The elastic constant C11 of ZnO (wurtzite) depends on the strain along [0001] under uniaxial stress. We look for the strain along [0001] under uniaxial stress that gives 200.6 GPa, within 0.4 GPa. For this we run PBEsol calculations in Quantum ESPRESSO 7.5. The runs are limited to 0, +0.75, +1.5 and +2.25 %.

A first run at +1.5 % gives 198.0 GPa.
We are below the target. With one run, the trend is unknown. The next run is at +0.75 % and gives 200.8 GPa.
The value lies within the tolerance. We stop after two runs.
By interpolation between the runs, the value 200.6 GPa lies at about +0.804 %.